**Searching crystals of space group I4/m that contain oxygen for a wanted density**

The goal is to find, among 10 crystals of space group I4/m that contain oxygen, one with a density of 5.47 g/cm³ to within 0.10 g/cm³. We compute the density candidate by candidate, using AM05 in SIESTA.

For every candidate, we already know the mean atomic mass, listed here:

```
candidate    mean atomic mass (u)
Sr2ZrTiO6                    41.0
Sr2ZrHfS2O4                  57.3
Sr2ZrNbO6                    45.5
Sr2HfRuO6                    55.1
Sr2ZrSnS2O4                  51.3
Sr2ZrNbS2O4                  48.7
Sr2HfSnO6                    56.8
Sr2HfTaO6                    63.1
Sr2HfPbO6                    65.7
Sr2TiNbO6                    41.2
```

Because earlier results for crystals of space group I4/m that contain oxygen show a higher mean atomic mass mostly paired with a higher density, the mean atomic mass guides which candidate to try.

1. We start with Sr2ZrNbO6, whose density comes out as 5.65 g/cm³.
2. The value is too high. A crystal with a lower mean atomic mass is taken next, Sr2TiNbO6 (41.2 u), and gives 5.49 g/cm³.

That matches 5.47 g/cm³, so the search ends here after two runs.